For HfTa4C5 (C2/m), we look for the thickness of a film with (100) faces at which the density of states near the Fermi level comes to 0.58 states/eV per atom, allowing 0.01 states/eV per atom either way. We use PBEsol in GPAW 26.7.0 for each calculation. The available settings are 4.6, 9.1, 13.7 and 18.3 Å, and runs can only be done at these values.

We start at 13.7 Å and get 0.34 states/eV per atom. That is too low, and one run alone does not tell us which way to go, so we make a second run at 4.6 Å. It gives 0.58 states/eV per atom. We have hit the target of 0.58 states/eV per atom closely enough, so no more runs are needed. In total the search took two runs.